# A search of crystals of space group R3m for a chosen minimum direct gap

This entry searches 9 crystals of space group R3m for one whose minimum direct gap is 1.386 eV to within 0.100 eV. Candidates are calculated one after another with optB88-vdW, using CP2K 2026.2. Earlier calculations have already provided the mean nearest-neighbour distance of every candidate, summarised in the table that follows.

| candidate | mean nearest-neighbour distance (Å) |
|---|---|
| GeSiC2 | 1.914 |
| In2O3 | 2.156 |
| Y2O3 | 2.213 |
| BaTiO3 | 2.068 |
| Cd3PbS4 | 2.611 |
| AlBN2 | 1.652 |
| MoSeS | 2.481 |
| AlGa4As5 | 2.493 |
| GeBi2Te4 | 3.082 |

For crystals of space group R3m, earlier calculations indicate that where the mean nearest-neighbour distance is larger, the minimum direct gap is mostly smaller. This trend steers the search.

The first candidate is GeSiC2, with a calculated minimum direct gap of 2.927 eV.

The value is too high, which points to a larger mean nearest-neighbour distance. The next choice, MoSeS at 2.481 Å, yields 1.509 eV.

Following a straight line through the last two results, the target should lie at a mean nearest-neighbour distance of about 2.530 Å. The nearest candidate still available is AlGa4As5, with 2.493 Å, and it gives 0.167 eV.

The search ends here without a match. Taken together, the results so far and the rule that guided the search place the mean nearest-neighbour distance of the wanted crystal between 2.481 Å and 2.493 Å, yet none of the untried candidates falls in that range. The closest value found was that of MoSeS, at 1.509 eV.